Which of 12 crystals of two elements has an elastic constant C33 of 579.0 GPa, within 20.0 GPa? We calculate the elastic constant C33 one candidate at a time with WC in SIESTA. Previous calculations supply the mean nearest-neighbour distance for all candidates. We list them here.

```
candidate	structure	mean nearest-neighbour distance (Å)
GeS2	P3_121	2.269
BaO	NiAs type	2.715
HfO2	rutile	2.079
ZrAs	P6_3/mmc	2.688
TiGa	P4/mmm	2.783
SrO	NiAs type	2.548
NbP	I4_1md	2.527
RuO2	rutile	1.940
Zn3Au	P-6m2	2.646
ZnO	P4_2/mnm	1.940
InAu	NiAs type	2.825
InSb	wurtzite	2.836
```

For crystals of two elements, earlier results link a larger mean nearest-neighbour distance to a lower elastic constant C33 in most cases, and we pick candidates accordingly.

For NbP, the first candidate, we get 275.2 GPa. This is too low, so we move to a crystal with a smaller mean nearest-neighbour distance: RuO2, with 1.940 Å. It gives 566.6 GPa. This crystal matches the target of 579.0 GPa, and the search ends.